Search over 13 crystals that contain magnesium for a band gap of 7.187 eV, within 0.300 eV. Method: HSE06. Program: the unnamed code. One candidate per run. Earlier calculations give the volume per atom of each candidate:

```
candidate,structure,volume per atom (Å³)
MgAs2O6,C2/m,12.6
BaMgGa3,I-4m2,23.9
Ca3MgC4N8,R-3m,13.6
MgSiO3,Cmcm,8.1
Mg4ZnNi3O8,P-6m2,11.0
BaMgIn3,I-4m2,29.6
MgAg2SiSe4,I-42m,25.4
MgMnW2O8,P-1,11.3
Mg2Zn3SeS4,I-4m2,21.7
MgHgTe2,P3m1,34.6
Mg5CdSe6,Cm,26.8
MgHgS2,Cm,24.2
MgZrF6,R-3,15.9
```

For crystals that contain magnesium, earlier results indicate that the band gap is mostly smaller where the volume per atom is larger. The search uses this to decide which candidate to try.

1. Starting with MgMnW2O8 gives a band gap of 3.346 eV.
2. Too low, so the search moves to a smaller volume per atom. MgSiO3 has 8.1 Å³ and gives 7.099 eV.

This is the one that was looked for, with the target of 7.187 eV met.